Finding the right strain along [001] under uniaxial stress for a chosen volume per atom in Sr2NiTeO6 (I4/m)

The goal is a volume per atom of 12.355 Å³ for Sr2NiTeO6 (I4/m), give or take 0.004 Å³. The question is what strain along [001] under uniaxial stress gets there. We use r2SCAN calculations in the unnamed code to find out. Runs were possible at a fixed set of settings only. These were -1, -0.5, 0, +0.5 and +1 %.

A first calculation at 0 % gives 12.368 Å³. The search tries −1 % next and gets 12.324 Å³. The reason for this choice is simple. The value was too high, and stretching a crystal usually gives it more volume. A linear estimate puts the target at roughly −0.30 %. We try −0.5 %, the nearest setting, and get 12.346 Å³. Between −0.5 % and 0 % there are no other settings to try. Their results fall on either side of 12.355 Å³, but neither is close enough. The nearer one is −0.5 %, which gives 12.346 Å³. A straight line between the two results crosses the target at about −0.30 %.